Thickness of a film with (101) faces as a means to set the electron affinity of ZnGa2S4 (I-42m)

This search seeks the thickness of a film with (101) faces at which the electron affinity of ZnGa2S4 (I-42m) equals 4.211 eV within 0.003 eV, computed with PBEsol in GPAW. Calculations are available only at 4.6, 9.3, 13.9 and 18.6 Å.

Starting at 13.9 Å gives 4.325 eV.

Too high, but the trend is not yet known. A second run at 9.3 Å yields 4.211 eV.

This is within tolerance, and the search ends.